The aim is a density of 10.16 g/cm³ for RuGe (P2_13), within 0.02 g/cm³, and the setting to vary is the pressure. Each run is an r2SCAN calculation in GPAW. For this question I work with the settings 0, 1.5, 3 and 6 GPa only, because those are the ones at which a run can be done.

The first run, at 0 GPa, gives 10.09 g/cm³.
I have a value that is too low. Because pressure raises the density, the next setting to try is 3 GPa, and it yields 10.24 g/cm³.
A straight line through the last two runs reaches the target at about 1.4 GPa. The nearest setting available is 1.5 GPa, which gives 10.17 g/cm³.
This is near enough to 10.16 g/cm³, and the search is finished.

I collect every run from the steps above in the following table, in the order in which they were made.

```json
[
  {"pressure (GPa)": 0, "density (g/cm³)": 10.09},
  {"pressure (GPa)": 3, "density (g/cm³)": 10.24},
  {"pressure (GPa)": 1.5, "density (g/cm³)": 10.17}
]
```